### Target formation energy among crystals that contain germanium

The search covers 15 crystals that contain germanium, with a target formation energy of −2.504 eV/atom and a tolerance of 0.100 eV/atom. The formation energy of one candidate at a time is calculated with PBE+rVV10L in VASP.

The table lists the volume per atom of the candidates, as obtained in earlier calculations.

```
candidate	structure	volume per atom (Å³)
WSiGe	I4mm	14.47
Ge2N2O	Cmc2_1	14.00
CaLi4CdGe2	R-3m	17.76
ZnGeAs2	P-4m2	23.18
Hf2NbWGe8	Pmmm	16.92
Hf3Ge4Sn	P-43m	29.02
ZnGeAs2	I-42d	23.18
NbWMo2Ge8	Pmmm	15.64
Si3GeO8	C2/m	8.38
ZnGeAs2	R3m	23.38
Ni3PdSi2Ge2	Pm	13.62
Hf3GeO8	C2/m	11.85
Si5GeN8	I-4	10.00
Sc2Ge2Se5	P-3m1	23.72
Ge2Sb2Se5	P-3m1	25.23
```

As a guide, earlier data on crystals that contain germanium show that the formation energy is mostly higher for those whose volume per atom is larger.

First, ZnGeAs2 (I-42d) is calculated. Its formation energy is −0.132 eV/atom. The value lies above the target, so Si3GeO8, whose volume per atom is smaller at 8.38 Å³, is calculated next. It gives −2.455 eV/atom. Si3GeO8 meets the target with −2.455 eV/atom, after two runs.